Searching crystals of two elements for a chosen minimum direct gap

Which of 9 crystals of two elements has a minimum direct gap of 0.81 eV, to within 0.10 eV? We calculate the minimum direct gap for one candidate at a time, using TPSS in VASP. Note for beginners: the structures were not relaxed with the same method. That step was done beforehand with PBEsol. The following table gives the mean atomic mass of each candidate. These values are already known.

| candidate | mean atomic mass (u) |
|---|---|
| HfO2 (Pbca) | 70.16 |
| SiO2 (fluorite) | 20.03 |
| SiO2 (I4/mmm) | 20.03 |
| CuH (wurtzite) | 32.28 |
| Si3Ge2 (C2/m) | 45.90 |
| ZnTe (P6_3mc) | 96.49 |
| CdS (zinc blende) | 72.23 |
| ZrSe2 (Pca2_1) | 83.06 |
| BP (wurtzite) | 20.89 |

Among crystals of two elements, a higher mean atomic mass has mostly gone with a smaller minimum direct gap in earlier results, and this helps us decide what to try next.

1. We start with CuH, whose minimum direct gap comes out as 1.52 eV.
2. The result is above the target, so the next candidate should have a higher mean atomic mass. We choose Si3Ge2, with 45.90 u, and get 0.85 eV.

This is close enough, so this crystal is our answer after two runs.